# Finding the biaxial strain in the (001) plane that gives AgI (P4/nmm) its wanted density

Calculations with PBE+D3(BJ) in VASP 6.6.1 tell us at which biaxial strain in the (001) plane the density of AgI (P4/nmm) equals 6.42 g/cm³ within 0.01 g/cm³. Only the settings -1.5, 0, +1.5 and +3 % are available for a run, and the search stays within them.

The search begins at 0 %, which gives 6.48 g/cm³.

At this point the value is too high. The next run uses +1.5 %, because stretching a crystal usually lowers its density, and it gives 6.44 g/cm³.

The value moves toward the target without reaching it. A run further on, at +3 %, returns 6.42 g/cm³.

The result falls within the tolerance, which completes the search.

The table below lists every run described above, in the order in which we make them.

```
strain (%)  density (g/cm³)
0                      6.48
1.5                    6.44
3                      6.42
```